The search looks among 9 crystals of space group Amm2 for one with a density of 7.1 g/cm³, within 0.3 g/cm³. Candidates are calculated one by one with PBEsol in the unnamed code.

Below, each candidate is listed with its known mean atomic mass.

```
candidate,mean atomic mass (u)
NiPdSi,64.40
ScVPb2O6,60.63
MgZn2CdO4,41.43
Mg14AlGa,27.31
Zr2HfTi2NbN6,52.80
Ti3Ta3Si4,79.88
Si7Ge,33.65
LiMg14Ga,26.06
NbMnB2,42.37
```

Earlier results for crystals of space group Amm2 show that those with a higher mean atomic mass mostly have a higher density. This trend guided the choice of candidates. A first calculation for Mg14AlGa yields 2.1 g/cm³. The result falls short of the target. ScVPb2O6, whose mean atomic mass is higher at 60.63 u, follows and gives 7.5 g/cm³. A linear estimate from the last two results gives a mean atomic mass of about 58.16 u. Of the remaining candidates, Zr2HfTi2NbN6 (52.80 u) is closest. It yields 8.1 g/cm³. Contrary to the rule, Zr2HfTi2NbN6 leads away from the target. The mean atomic mass alone does not decide the outcome, and the search continues. With the value too high, the next candidate is NbMnB2, with a lower mean atomic mass (42.37 u). It yields 7.2 g/cm³. This crystal meets the target of 7.1 g/cm³, so the search stops here.